**Tuning KLiTa2O6 (R3) to a target band gap by way of the biaxial strain in the (0001) plane**

This search looks for the biaxial strain in the (0001) plane that brings the band gap of KLiTa2O6 (R3) to 2.671 eV, within 0.020 eV, using PBE in CP2K. Before these runs, all structures were relaxed using PBEsol. Calculations are available at -1.5, -0.75, 0, +0.75 and +1.5 % and at no other settings.

Run one is at -1.5 % and gives 3.083 eV. -0.75 % comes next, because the first run, made at an extreme setting, gave too high a value and left settings on one side only. Result: 3.025 eV. The last change moved toward the target without reaching it, so 0 % is next and gives 2.958 eV. Moving further in the same direction, to +1.5 %, gives 2.680 eV. Close enough to 2.671 eV, and the search stops here.